The pressure at which the maximum zone-centre phonon frequency without LO shift of LuVO4 (I4_1/amd) reaches 938.6 cm⁻¹, within 2.0 cm⁻¹, is determined from PBEsol calculations performed with VASP. Calculations were restricted to 0, 3, 6 and 9 GPa.

At 0 GPa, a value of 905.6 cm⁻¹ is obtained. The value from the first run at an extreme setting was found to be too low, which left settings on one side only. 3 GPa was taken next and gave 923.0 cm⁻¹.

A straight line through the last two runs reaches the target at about 5.7 GPa. The nearest available setting, 6 GPa, gives 939.2 cm⁻¹. This result is within the tolerance, so the search was concluded.